I want to know at which biaxial strain in the (0001) plane the band gap of Al2O3 (R-3c) reaches 6.85 eV, within 0.02 eV. I answer this with EV93 calculations in VASP 6.6.1. I used structures relaxed with HSE06 as input for these calculations. The available runs cover -2.25, -1.5, -0.75 and 0 % and nothing in between.

Starting at 0 %, I obtain 6.68 eV. My first run used a setting at one end of the available range, and the value came out too low. That left only the settings on one side. I ran −1.5 % next, and it gave 6.97 eV. The linear estimate from the last two points is −0.88 %. I take −0.75 % as the nearest available setting. It gives 6.85 eV. That is close enough, so no further runs were needed.